This search covers 8 crystals of the CdI2 type. The target is a band gap of 6.42 eV, within 0.20 eV. We run r2SCAN+D4 in VASP for one candidate at a time.

Earlier calculations give the volume per atom of each candidate. The table lists them.

```
candidate  volume per atom (Å³)
MgF2                     11.594
MgI2                     34.792
SiTe2                    28.085
SiS2                     18.262
SiSe2                    21.704
MgCl2                    22.171
MgBr2                    26.790
BeCl2                    17.515
```

We use a trend from earlier results. In crystals of the CdI2 type, a larger volume per atom usually comes with a smaller band gap. The first candidate is MgBr2. The calculation gives 5.23 eV. This falls short. We try MgCl2, with a smaller volume per atom of 22.171 Å³. It gives 6.46 eV. This matches the target of 6.42 eV. The search ends here.